This study searches for the strain along [010] under uniaxial stress that brings the uniaxial stress of MnCuO2 (C2/m) to 1.9 GPa, to within 0.2 GPa, using PBEsol calculations in VASP. Only the settings -1.5, -0.75, +0.75 and +1.5 % were available for the runs.

Starting from +1.5 %, the first result is 2.6 GPa. At this point the result is too high. It is known that more stretching needs more tensile stress. This points the search toward -0.75 %, where the value is -1.5 GPa. The target falls between the values obtained at -0.75 % and +1.5 %. A run at +0.75 %, which lies between them, gives 1.4 GPa. Both neighbouring settings, +0.75 % and +1.5 %, miss the tolerance, although the target of 1.9 GPa lies between their results. The search therefore reports +0.75 % as the closest, with 1.4 GPa. Interpolating linearly between the two results gives an estimate of about +1.06 %.